**Which of the crystals of space group R3m has the target minimum direct gap?**

This search covers 13 crystals of space group R3m. The goal is a minimum direct gap of 1.49 eV within 0.10 eV, and we calculate candidates one at a time using G0W0@PBE in VASP 6.6.1. The crystal structures used here had been relaxed beforehand with PBE.

Below is the mean atomic mass for all candidates, known before the search starts.

```
candidate  mean atomic mass (u)
Al4As3P                   45.46
Zr2Co2SbP                 75.51
Al3InP4                   39.96
SnPbTeS                  121.39
Ti2AlPt2P                 90.64
AlBN2                     16.45
Si6GeSn                   44.98
Ga3InP4                   55.99
Al5As2P3                  37.77
Ga4As3P                   66.83
Ti2AlPd2P                 61.09
Zn2TeSe                   84.33
Ti2AlNi2P                 45.18
```

Past results for crystals of space group R3m point the way: a higher mean atomic mass has mostly come with a smaller minimum direct gap, and the choice follows from that. We start with Si6GeSn, which gives a minimum direct gap of 0.59 eV. Too low a value calls for a lower mean atomic mass. The candidate AlBN2, with 16.45 u, is calculated next and gives 5.52 eV. Drawing a straight line through the last two points, the target should sit at a mean atomic mass near 39.77 u. The closest remaining candidate is Al3InP4 at 39.96 u, which gives 2.67 eV. No candidate left to try has a mean atomic mass between 39.96 u and 44.98 u, which is where the results so far and the search rule place the wanted crystal. The search therefore ends without finding it. For reference, the closest value was 0.59 eV, for Si6GeSn.